Finding the biaxial strain in the (001) plane at which CdCu2SnS4 (I-42m) reaches a target density

The aim was to find the biaxial strain in the (001) plane that brings the density of CdCu2SnS4 (I-42m) to 4.66 g/cm³, within a tolerance of 0.01 g/cm³, on the basis of PBE+D3 calculations carried out in CP2K 2026.2. Runs can be carried out only at -2.4, -1.2, 0, +1.2 and +2.4 %, with no intermediate settings.

A first calculation at 0 % gives a value of 4.72 g/cm³. So far the value is too high. It is known that stretching a crystal usually lowers its density, and the search therefore continues with +1.2 %, for which we obtain 4.69 g/cm³. The linear estimate based on the last two runs is about +2.4 %, and the closest setting that can be used, +2.4 %, gives 4.66 g/cm³. The value is within the tolerance, which ends the search.

Each of the runs mentioned above appears in the table below, which preserves the order of execution.

| strain (%) | density (g/cm³) |
|---|---|
| 0 | 4.72 |
| 1.2 | 4.69 |
| 2.4 | 4.66 |